# The strain along [0001] under uniaxial stress at which La2SeO2 (P-3m1) attains a given effective hole mass

The task is to find the strain along [0001] under uniaxial stress that brings the effective hole mass of La2SeO2 (P-3m1) to 0.92 mₑ, within 0.01 mₑ, with PBEsol calculations in Quantum ESPRESSO. No settings other than -2, -1, 0, +1 and +2 % were accessible to the calculations.

Starting at −2 %, the result is 1.03 mₑ. The value from the first run, made at an extreme setting, exceeds the target. With the search thus confined to one side, 0 % follows and gives 0.95 mₑ.

A linear estimate from the last two runs puts the target near +0.7 %. The closest setting available is +1 %, which gives 0.92 mₑ. The search thus ends after three runs, the target of 0.92 mₑ being met within the tolerance.